To find a volume per atom of 14.518 Å³ within 0.200 Å³ among 9 crystals of four elements, we calculated the candidates one at a time with SevenNet-l3i5 in SevenNet.

The candidates and their known values of mean atomic mass are listed below.

```
candidate   structure  mean atomic mass (u)
Al3GaAg4O8       R-3m                  44.4
TaPb2BiO6        I4/m                  90.0
TaNbCo9Mo         R3m                  75.0
SiGe2SnO8        Pmmm                  35.0
TiTa2V5C4        P3m1                  59.4
Zr6HfMoO16       I222                  44.9
Al2TeSeS           Cc                  58.5
YbWSnO6          P4mm                  63.5
HfTi2NbO8       P-4m2                  41.3
```

Since earlier results for crystals of four elements show a higher mean atomic mass mostly going with a larger volume per atom, the search follows that pattern when choosing candidates.

The search begins with HfTi2NbO8, at 10.708 Å³. Since that is too low, we pick Al2TeSeS, whose mean atomic mass is higher at 58.5 u. Its result is 28.338 Å³. A straight line through the last two results puts the target at a mean atomic mass of about 45.0 u. Of the crystals left, Zr6HfMoO16 comes nearest (44.9 u) and gives 14.652 Å³. This crystal is the one we were after, and the search ends.